**Setting the volume per atom of Ge5Sn (P2/m) through the biaxial strain in the (001) plane**

Search over biaxial strain in the (001) plane for Ge5Sn (P2/m), target volume per atom 25.532 Å³ within 0.050 Å³, using SevenNet-l3i5 in SevenNet. Settings other than -1.2, 0, +1.2 and +2.4 % cannot be run.

Start at +1.2 %, giving 25.856 Å³.

Stretching a crystal usually gives it more volume. With the value too high, this points to -1.2 %, which gives 25.205 Å³.

A straight line through the last two runs reaches the target near 0.0 %. The nearest available setting is 0 %, which gives 25.534 Å³.

This is within tolerance, and the search ends after three runs.